Search over share of Hf replaced by Nb for a target density of states near the Fermi level in HfSi (Pnma)

Which share of Hf replaced by Nb gives HfSi (Pnma) a density of states near the Fermi level of 0.297 states/eV per atom, within 0.004 states/eV per atom? Runs with PBE in the unnamed code are used to find it. Runs are available only at 0, 6.25, 12.5 and 25 %.

The search starts at 25 %. The result is 0.372 states/eV per atom.

The starting setting was the most extreme one available. Its value exceeded the target. Settings on the far side do not exist, so the search moved the other way. With 6.25 %, the value is 0.299 states/eV per atom.

The target of 0.297 states/eV per atom is reached within the tolerance. The search ends here after two runs.